BaZr2PbO6 (Amm2): choice of pressure for a target band gap

The target is a band gap of 4.002 eV for BaZr2PbO6 (Amm2), with a tolerance of 0.008 eV. The setting varied is pressure. Each run is an SCAN calculation in GPAW. All calculations start from structures that had been relaxed with r2SCAN. Only 0, 3, 6, 9 and 12 GPa can be used as settings.

At 0 GPa, the first result is 3.977 eV. The first run sat at the edge of the available settings. It came out too low. Settings on only one side are left to try. The run with 6 GPa gives 4.056 eV. The next setting comes from a straight line through the last two runs, which gives about 1.9 GPa. The nearest available choice is 3 GPa. The run there gives 4.016 eV. The target of 4.002 eV is bracketed by 0 GPa and 3 GPa. These are adjacent settings. Neither result lies within the tolerance. 3 GPa gives the closest value, 4.016 eV. On a straight line between the two, the target is reached at about 1.9 GPa.